At which share of Si replaced by Ge does Si2N2O (Cmc2_1) reach a formation energy of -0.659 eV/atom, within 0.060 eV/atom? We determine this by MACE-MPA-0+D3(BJ) calculations with MACE 0.3.16. The runs can only be carried out at the following settings: 0, 25, 50, 75 and 100 %.

We begin with 0 %, which yields -1.806 eV/atom. We started at the edge of the range of settings, and the value obtained there falls short of the target. This leaves only one side open. The second step therefore takes 50 %, and the calculation returns -1.248 eV/atom. The direction was right, but the step was too short. The next run is at 75 %, further on. It gives -0.970 eV/atom. Since the last step moved toward the target but fell short, we continue in the same direction to 100 %, which yields -0.694 eV/atom. This lies within the tolerance around the target of -0.659 eV/atom, so the search ends after four runs.